## A target ionisation energy among films with (010) faces

This search covers 12 films with (010) faces. The goal is an ionisation energy of 10.29 eV, within 0.10 eV. Each candidate is calculated in turn with HSE06 in the unnamed code. Before these calculations, all structures had been relaxed with r2SCAN.

The table below lists the band gap of each candidate. These values come from earlier calculations.

```
candidate      crystal structure    film  band gap (eV)
In3BiS6(010)              P2_1/m   3.9 Å          2.845
NbVO5(010)                    Cm   5.5 Å          3.306
Cu2GeS3(010)                Imm2  22.1 Å          0.692
Nb2Cu3O8(010)                P-1  14.4 Å          0.541
Sc2InN3(010)                Immm   4.6 Å          2.544
Ba3IrO6(010)                C2/m   6.0 Å          1.994
GaIn3P4(010)                  Cm  10.2 Å          1.732
LiCoF4(010)               P2_1/c   7.2 Å          3.701
La3LuO6(010)                  Cm   3.8 Å          3.851
CuPbAsO4(010)                P-1  11.4 Å          3.322
InBiS2(010)               P2_1/m  11.1 Å          0.903
FeAsSe(010)               P2_1/c  14.5 Å          0.362
```

Earlier results for films with (010) faces show a trend. Those with a larger band gap mostly have a higher ionisation energy. This trend guides the choice of candidates.

First, Nb2Cu3O8(010) is calculated. It gives 2.82 eV. The last result is too low. A larger band gap should help, so LiCoF4(010) (3.701 eV) is calculated. It gives 10.32 eV. This matches the target of 10.29 eV within the tolerance. The search ends with this crystal.